Calculations with PET-OMAD-S in UPET are made, candidate by candidate, to find which of 11 crystals that contain aluminium reaches a minimum optical phonon frequency of 26.90 cm⁻¹ within 3.00 cm⁻¹.

For each candidate, the bulk modulus has been obtained in earlier calculations. The values are as follows.

| candidate | structure | bulk modulus (GPa) |
|---|---|---|
| TiTa2Al8W | Imm2 | 131 |
| AlBAs2 | P-4m2 | 91 |
| Al3GaInAs5 | Imm2 | 64 |
| Al3In3Sb5P | Pm | 49 |
| Al2GaAs3 | I-4m2 | 66 |
| AlInP2 | P3m1 | 73 |
| Al3Ga3P5N | Pmm2 | 90 |
| AlGa2As3 | Cmc2_1 | 67 |
| NbAlRu2 | Heusler | 230 |
| AlGa3PN3 | P3m1 | 143 |
| Al7SbAs5P | R3m | 66 |

Among crystals that contain aluminium, a higher bulk modulus has mostly gone with a higher minimum optical phonon frequency in earlier results. The choice of candidate is guided by this.

For AlGa3PN3, the first candidate, a minimum optical phonon frequency of 81.64 cm⁻¹ is obtained.

With the result too high, Al3Ga3P5N is calculated next, as its bulk modulus of 90 GPa is lower. The value obtained is 65.60 cm⁻¹.

A lower bulk modulus is sought because the last value is too high. The candidate Al3In3Sb5P (49 GPa) is taken and gives 28.05 cm⁻¹.

The crystal sought is thereby found, and no further candidates are examined.